### Locating the strain along [0001] under uniaxial stress that yields a desired Fermi velocity for AlCu (WC type)

At which strain along [0001] under uniaxial stress does the Fermi velocity of AlCu (WC type) reach 8.528 ×10⁵ m/s, within 0.008 ×10⁵ m/s? We answer this with PBE calculations in the unnamed code. Only the settings -2.25, -1.5, -0.75 and 0 % are admissible for the calculations.

A first calculation at 0 % returns 8.552 ×10⁵ m/s. The first run used a setting at one end of the available range and gave a value above the target, so only settings on one side remain. The next run, at -1.5 %, gives 8.472 ×10⁵ m/s. A straight line through the last two runs reaches the target at about -0.45 %. The nearest available setting, -0.75 %, gives 8.523 ×10⁵ m/s. The result is close enough to the target of 8.528 ×10⁵ m/s, so no further runs are needed.